Which of the crystals of three elements has the wanted band gap

Using RPBE in Quantum ESPRESSO, we calculate the band gap of 9 crystals of three elements one at a time until one lies within 0.100 eV of 2.144 eV. Structure relaxation was done separately, with r2SCAN, before these runs. The mean atomic mass needs no new calculation. Its values for all candidates are:

| candidate | structure | mean atomic mass (u) |
|---|---|---|
| MgHgSe2 | P6_3mc | 96 |
| AgNbO3 | R3c | 50 |
| TiTa5N3 | Cm | 111 |
| SiSn3O8 | Immm | 43 |
| LaTaO4 | P2/c | 64 |
| Ta5VN3 | Cm | 111 |
| TaNbC | P-3m1 | 95 |
| Au4SnSb | R3 | 171 |
| Na2CO3 | P6_3/mmc | 18 |

Earlier results for crystals of three elements suggest a rule. Those with a higher mean atomic mass mostly show a smaller band gap, and this steers the choice.

First we calculate Ta5VN3: the band gap is 0.000 eV.

The value is too low. AgNbO3, with a lower mean atomic mass of 50 u, comes next and gives 2.115 eV.

With this result the target of 2.144 eV is met, and the search among the crystals is complete.